Among 12 crystals that contain sulfur, one with a minimum direct gap of 2.6 eV is sought. The tolerance is 0.1 eV. Candidates are calculated one after the other with LDA in GPAW. Before these calculations, the structures had been relaxed with HSE06+D3. The mean atomic mass of every candidate is already known. It is listed below.

| candidate | mean atomic mass (u) |
|---|---|
| WS2 (R3m) | 83 |
| WS2 (P6_3/mmc) | 83 |
| CS2 (rutile) | 25 |
| ZrS2 (CdI2 type) | 52 |
| W2TeSe2S (P3m1) | 114 |
| H27C17S (P-1) | 6 |
| PdPt3S8 (R-3m) | 79 |
| ZrS3 (P2_1/m) | 47 |
| Bi6Te3Se4S2 (Cm) | 134 |
| Bi2S2O (P4/nmm) | 100 |
| Bi6Te3Se4S2 (P-1) | 134 |
| Bi6Te3Se4S2 (C2/m) | 134 |

Among crystals that contain sulfur, a higher mean atomic mass mostly goes with a smaller minimum direct gap. Earlier results show this. The choice of candidate follows from it.

The opening candidate is Bi6Te3Se4S2 (C2/m), with a result of 0.9 eV. This lies below the target. The search moves to a lower mean atomic mass. The candidate is ZrS3 (47 u), and it gives 1.0 eV. Too low. The next pick is H27C17S, whose mean atomic mass is lower, at 6 u. The result is 2.6 eV. This crystal is the one sought. The search ends.